The number of layers giving a minimum direct gap of 1.488 eV ± 0.020 eV for MoSe2 (R3m) is sought. Runs are made with WC in PySCF. The crystal structures had been relaxed beforehand with PBE+D3(BJ). Only the settings 1, 2, 3 and 5 layers are available for calculation.

A first run at 3 layers gives 1.418 eV.

Result too low. A second setting, 2 layers, is tested to fix the direction. It gives 1.494 eV. The value is within the tolerance, and the search was stopped here, after two runs.